Determination of the pressure at which LaGa2Ni (Cmmm) attains a specified volume per atom

For LaGa2Ni (Cmmm), the pressure is to be found at which the volume per atom equals 18.260 Å³ within 0.090 Å³. Runs are made with LDA in CP2K 2026.2. Runs are limited to the following settings: 0, 3, 6 and 12 GPa.

The search is begun at 0 GPa, where 18.730 Å³ is found. The current value being too high, the next setting is taken on the side indicated by the fact that pressure lowers the volume per atom. At 6 GPa, 17.760 Å³ is found. A linear estimate from the last two results places the target near 2.9 GPa. The closest setting available is 3 GPa, which yields 18.211 Å³. Agreement with the target within the tolerance is reached, and the search is closed, three runs having been made.